### Screening crystals of space group P-3m1 for a target effective electron mass

The aim is to find, among 11 crystals of space group P-3m1, one with an effective electron mass of 0.120 mₑ, within 0.030 mₑ. We calculate the effective electron mass for one candidate at a time with r2SCAN+D3(BJ) in the unnamed plane-wave code.

Earlier calculations give the band gap of each candidate, listed below.

| candidate | band gap (eV) |
|---|---|
| Zn2Al2Se5 | 0.8 |
| AlInCu2O4 | 1.1 |
| ScGaAu2Se4 | 0.4 |
| AlInCu2Se4 | 1.0 |
| LuInCu2O4 | 1.0 |
| Al2Cd2Se5 | 1.1 |
| ZrW2O8 | 4.0 |
| Zr3PtSe8 | 0.5 |
| LaAl2BiO6 | 2.6 |
| AlInCu2S4 | 1.4 |
| LaScAl2O6 | 4.0 |

The choice is guided by earlier results for crystals of space group P-3m1, where the effective electron mass is mostly larger when the band gap is larger.

We start with AlInCu2S4, which gives 0.342 mₑ.

Since that is too high, we pick AlInCu2Se4, whose band gap is smaller at 1.0 eV. Its result is 0.313 mₑ.

Too high. We move to a smaller band gap and try Zr3PtSe8 (0.5 eV), which gives 0.442 mₑ.

Against the rule of thumb, Zr3PtSe8 moved the result away from the target. The band gap clearly isn't the whole story, so the search goes on. Since that is too high, we pick ScGaAu2Se4, whose band gap is smaller at 0.4 eV. Its result is 0.129 mₑ.

That fits, so the search stops with this crystal.